Calculations with r2SCAN in the unnamed plane-wave code are used to find the biaxial strain in the (001) plane at which Ga2O3 (C2/m) has an in-plane stress of 3.621 GPa, within 0.700 GPa. The workflow accepts -2, -1, +1 and +2 % as settings and no others.

At +2 %, the first run yields 7.037 GPa. The current value is too high. Since more stretching needs more tensile stress, the next run uses -1 %, which gives -3.546 GPa.

The linear estimate from the last two runs is about +1.0 %. The run at +1 %, the closest available setting, gives 3.550 GPa. With this result inside the tolerance, the workflow finishes after three runs.